# The minimum direct gap of crystals that contain indium: finding a suitable crystal

Among 12 crystals that contain indium, we seek one whose minimum direct gap is 2.56 eV, to within 0.09 eV. Each candidate is calculated in turn with PBE, using CP2K. Earlier calculations provide the formation energy for every candidate. These values are collected below.

| candidate | structure | formation energy (eV/atom) |
|---|---|---|
| Al3InN4 | P3m1 | -0.932 |
| CsHf2InO6 | P4/mmm | -2.453 |
| InTlTe2 | I4/mcm | -0.461 |
| Al2InAsP2 | P3m1 | -0.462 |
| Al2Ga2InAs5 | R3m | -0.380 |
| AlGaInP3 | Imm2 | -0.432 |
| Hf2In2O7 | C2/m | -2.536 |
| YGa6InN8 | P-42m | -0.460 |
| ScAl2In2N5 | R3m | -0.764 |
| ScAl6InN8 | R-3m | -1.072 |
| YInSiGeO7 | P1 | -2.361 |
| Li2ScInI6 | Fm-3m | -0.954 |

Earlier results for crystals that contain indium show that those with a higher formation energy mostly have a smaller minimum direct gap. This guides the choice of the next candidate.

1. The first calculation, for CsHf2InO6, yields a minimum direct gap of 0.44 eV.
2. Since the value is too low, the next candidate should have a lower formation energy. We choose Hf2In2O7 (-2.536 eV/atom), which gives 2.59 eV.

This crystal is therefore the one sought, and the search ends here.